I have 10 crystals that contain mercury to choose from and want one with a band gap of 0.36 eV, within 0.04 eV. The band gap is calculated with HSE06@PBE in GPAW, candidate by candidate. For the structures themselves I relied on a prior relaxation with r2SCAN. I do not need to calculate the mean atomic mass. It is known for all candidates and listed here.

| candidate | structure | mean atomic mass (u) |
|---|---|---|
| Cd4HgTe5 | Imm2 | 128.8 |
| Hg6TeSe3S2 | P2 | 136.0 |
| MgCdHg2S4 | Pmm2 | 83.3 |
| MgZn2HgS4 | Pm | 60.5 |
| Zn5HgSe6 | Pm | 83.4 |
| AlInHgTe2S2 | C2 | 94.5 |
| HgPbSe2 | I4/mcm | 141.4 |
| AgHgBiS3 | Cc | 102.3 |
| HgP4 | P2_1/c | 64.9 |
| K4HgP2 | R-3m | 59.8 |

Among crystals that contain mercury, a higher mean atomic mass mostly goes with a smaller band gap, as earlier results show. This tells me which candidate to try.

I begin the search with Hg6TeSe3S2 and obtain a band gap of 1.16 eV. Too high, so the next candidate should have a higher mean atomic mass. I pick HgPbSe2, with 141.4 u, which gives 0.38 eV. That matches the target of 0.36 eV, and I stop after two runs.